# Pressure and the lattice parameter a of Ti3SnPb2O9 (P4/mmm)

Calculations with MACE-MPA-0 in MACE were run to find the pressure that brings the lattice parameter a of Ti3SnPb2O9 (P4/mmm) to 3.938 Å, within 0.002 Å. At present, runs can be set up at 0, 2, 4 and 6 GPa only.

With the first setting, 0 GPa, the value is 3.967 Å. Because pressure usually shortens the lattice parameters, a value that is too high calls for a move toward 2 GPa. The run there gives 3.952 Å. Drawing a straight line through the last two results puts the target near 3.9 GPa, so the next run is at 4 GPa. It gives 3.939 Å. This lies within the tolerance, and the search ends here.